# YNiSb (half-Heusler): finding the strain along [001] under uniaxial stress that gives a chosen lattice thermal conductivity at 300 K

Which strain along [001] under uniaxial stress gives YNiSb (half-Heusler) a lattice thermal conductivity at 300 K of 6.73 W/(m K), within 0.09 W/(m K)? To find out, we ran PET-OMat-S calculations in UPET at several settings. We were able to run the calculations at -1.5, 0, +1.5 and +3 %, and at no other settings.

The initial setting is -1.5 %, and it gives 8.48 W/(m K).

Since the value from the first run is too high and that run already used the end of the range, every remaining candidate lies on one side. The next candidate, 0 %, gives 8.32 W/(m K).

That moved in the right direction, though not far enough. Continuing to +3 % gives 6.77 W/(m K).

The search is therefore complete after three runs.